Crystals that contain manganese and the search for a wanted Young's modulus

This section searches 10 crystals that contain manganese for a Young's modulus of 114.6 GPa, with a tolerance of 9.0 GPa. We compute the Young's modulus of one candidate after another with HSE06 in the unnamed plane-wave code.

For each candidate, the formation energy is already known from previous calculations. The table collects these values.

| candidate | formation energy (eV/atom) |
|---|---|
| TiMnIrGe (F-43m) | −0.4069 |
| SrMnF6 (Fm-3m) | −3.1139 |
| CaMnF6 (Fm-3m) | −3.1025 |
| ZrMnIrGe (F-43m) | −0.2728 |
| MgMnF6 (Fm-3m) | −2.9201 |
| Sr4MnCuO6 (C2/m) | −2.2958 |
| HfMnIrGe (F-43m) | −0.2833 |
| BaMnF6 (Fm-3m) | −3.1190 |
| SrMnSO6 (P312) | −1.7367 |
| Sr2MnO3 (Immm) | −2.4226 |

For crystals that contain manganese, previous results indicate that formation energy and Young's modulus mostly rise together, so that a higher formation energy points to a higher Young's modulus. This serves as a guide in the search.

A first calculation, for HfMnIrGe, returns 280.5 GPa. The value lies above the target. We therefore choose Sr4MnCuO6, with a lower formation energy of −2.2958 eV/atom, and obtain 121.9 GPa. This crystal matches the target 114.6 GPa and ends the search after two runs.